Pressure as a control on the lattice parameter a of Sc2Hf2InN5 (R-3m)

This section traces a search for the pressure at which the lattice parameter a of Sc2Hf2InN5 (R-3m) equals 3.1608 Å, within 0.0040 Å, based on CHGNet 0.3.0 calculations performed in the chgnet package. It should be kept in mind that the calculations were restricted to 0, 3, 6 and 12 GPa.

We begin at 0 GPa, where the calculation yields 3.2404 Å. The current value is too high, and the physics offers a clear guide here: pressure usually shortens the lattice parameters. Following this, the search turns to 3 GPa, where the value is 3.2212 Å.

Fitting a straight line to the last two results gives an estimate of about 12.4 GPa. The nearest available choice is 12 GPa, where the calculation returns 3.1610 Å. The value falls within the tolerance, and the search stops here, having used three runs.